Crystals that contain magnesium screened by effective hole mass

We search 12 crystals that contain magnesium for a crystal whose effective hole mass is 1.21 mₑ to within 0.04 mₑ. Each candidate is calculated separately with PBEsol, using VASP 6.6.1.

Earlier calculations provide the minimum direct gap of all candidates, listed here.

| candidate | structure | minimum direct gap (eV) |
|---|---|---|
| Mg3AsN | Pnma | 1.5 |
| MgTe | P6_3mc | 2.4 |
| Mg3PbSe2S2 | Cmmm | 2.0 |
| MgZn2SeS2 | I-4m2 | 1.9 |
| MgZn5Te6 | R3 | 1.3 |
| Mg5TeSeS3 | R3m | 1.1 |
| Mg4Ta2O9 | P3c1 | 4.3 |
| Mg4HfN4 | P-43m | 2.7 |
| MgCd5Te3Se3 | P3m1 | 0.3 |
| MgBeCd2Te4 | P3m1 | 1.2 |
| MgCd5SeS5 | P3m1 | 0.9 |
| MgZn2TeS2 | P3m1 | 0.5 |

For crystals that contain magnesium, earlier results suggest that the effective hole mass is mostly larger where the minimum direct gap is larger. We use this as a guide.

1. First, Mg5TeSeS3 is calculated, with a result of 0.45 mₑ.
2. This is too low, so we move to a crystal with a larger minimum direct gap: MgTe, with 2.4 eV. It gives 0.45 mₑ.
3. The result is too low. Going to a larger minimum direct gap leads us to Mg4Ta2O9 (minimum direct gap 4.3 eV), with a result of 1.52 mₑ.
4. The value is too high. Mg4HfN4, whose minimum direct gap is smaller at 2.7 eV, comes next and gives 1.22 mₑ.

This matches the target of 1.21 mₑ within the tolerance, so this crystal is the one we were looking for, found after four runs.